Which of these 10 point defects in crystals that contain molybdenum has a change in volume per atom of -1.237 %, within 0.200 %? To find out, I calculate the change in volume per atom for one candidate at a time with r2SCAN+D3(BJ) in GPAW 26.7.0.

The table below lists the distance to the site's neighbours for each candidate, taken from earlier calculations.

| candidate | crystal structure | defect | mean distance to neighbours (Å) |
|---|---|---|---|
| Mo2TeSe2S | P3m1 | As-doped, cell of 36 atoms | 2.5597 |
| MoSnS4 | P-6m2 | 25% Cl | 2.7903 |
| WMoTe2Se2 | P3m1 | Nb-doped, cell of 24 atoms | 2.6582 |
| Ta2WMoS8 | Pmm2 | 12.5% Cl | 2.5091 |
| TaMoSe3S | P3m1 | 16.7% P | 2.4434 |
| NbW2MoSe8 | Pmm2 | Cl-doped, cell of 24 atoms | 2.4882 |
| NbMoSe4 | P-6m2 | 25% Cl | 2.5297 |
| NbW2MoS8 | Cm | 12.5% P | 2.4067 |
| W3MoSeS7 | P3m1 | 14.3% Sb | 2.8736 |
| Mo2TeSe3 | P3m1 | 12.5% Ta | 2.5650 |

What helps here is that, for point defects in crystals that contain molybdenum, earlier results show a larger distance to the site's neighbours mostly going with a larger change in volume per atom. I picked candidates on that basis.

1. Starting with Ta2WMoS8 with 12.5% Cl, the result was -0.357 %.
2. The result lies above the target. The next candidate was TaMoSe3S with 16.7% P, with a smaller distance to the site's neighbours of 2.4434 Å, and it gave -1.187 %.

Since that is close enough to -1.237 %, this crystal is the one the search was meant to find, and the search ends after two runs.